**The biaxial strain in the (001) plane at which TiTaVC3 (I4mm) reaches a chosen volume per atom**

We look for the biaxial strain in the (001) plane that brings the volume per atom of TiTaVC3 (I4mm) to 10.220 Å³, allowing a deviation of 0.030 Å³. Each run uses PET-OMat-S in UPET. Calculations can only be carried out at the following settings: -1.6, -0.8, 0, +0.8 and +1.6 %.

The search begins with a run at -0.8 %, which gives 10.104 Å³. It is known that stretching a crystal usually gives it more volume. Since the value so far is too low, this points the search toward 0 %, and that setting gives 10.233 Å³.

The search is therefore complete after two runs, with the result within the tolerance. For exactly 10.220 Å³, interpolation between the runs gives a setting of about -0.081 %.